A screen of crystals of space group I4/mmm by volume per atom

This page records a search among 11 crystals of space group I4/mmm for a volume per atom of 17.37 Å³ (tolerance 0.70 Å³). Each candidate was calculated individually with WC as implemented in GPAW 26.7.0.

The mean atomic mass is available for all candidates and is tabulated here.

```json
[
  {"candidate": "Pb3Te2Se", "mean atomic mass (u)": 159.3},
  {"candidate": "In", "mean atomic mass (u)": 114.8},
  {"candidate": "LaCu2Ge2", "mean atomic mass (u)": 82.3},
  {"candidate": "TaNi2", "mean atomic mass (u)": 99.4},
  {"candidate": "BaRh2As2", "mean atomic mass (u)": 98.6},
  {"candidate": "Sn3Te2Se", "mean atomic mass (u)": 115.1},
  {"candidate": "TaAl2Pt", "mean atomic mass (u)": 107.5},
  {"candidate": "Ge3Te2Se", "mean atomic mass (u)": 92.0},
  {"candidate": "Cu2CN2", "mean atomic mass (u)": 33.4},
  {"candidate": "LaFe2As2", "mean atomic mass (u)": 80.1},
  {"candidate": "YNi2Ge2", "mean atomic mass (u)": 70.3}
]
```

The selection is guided by earlier results for crystals of space group I4/mmm: in these, a higher mean atomic mass mostly goes with a larger volume per atom.

1. For YNi2Ge2, the first candidate, the calculated volume per atom is 15.70 Å³.
2. The value lies below the target. LaFe2As2, whose mean atomic mass is higher at 80.1 u, is therefore calculated next and gives 16.91 Å³.

Since the value is within the tolerance, this crystal is identified as the one sought, and no further candidates need to be examined.